Which of 13 crystals that contain silicon has a band gap of 1.44 eV, within 0.20 eV? We calculate the band gap with RPBE in VASP, one candidate at a time. The crystal structures were relaxed beforehand with a different method, PBEsol.

The table below gives the known mean atomic mass of each candidate.

| candidate | mean atomic mass (u) |
|---|---|
| PdPtSiGe (P2_1/m) | 101 |
| Sc2Al2SiO8 (C2/m) | 23 |
| SiCO4 (P2) | 17 |
| Mg2SiGeO6 (Cc) | 25 |
| HfCoNiSi2 (I-4m2) | 70 |
| Ge2SiN4 (P2_1/m) | 33 |
| Ni2Pt2SiGe3 (Pm) | 94 |
| MnIr3Si4 (R3) | 93 |
| SiGeSn2O8 (Cmmm) | 39 |
| Ni3IrSi2Ge2 (Pm) | 71 |
| La2InRu6Si3 (Pmm2) | 90 |
| CsAlSiO4 (Pna2_1) | 36 |
| TiSiN2O (Cc) | 24 |

Earlier results for crystals that contain silicon show that those with a higher mean atomic mass mostly have a smaller band gap. We use this to guide the choice.

We start with TiSiN2O. The result is 2.57 eV.

We are above the target. So we look for a higher mean atomic mass. SiGeSn2O8, at 39 u, gives 1.57 eV.

The search is over after two runs: this crystal is the one we were looking for.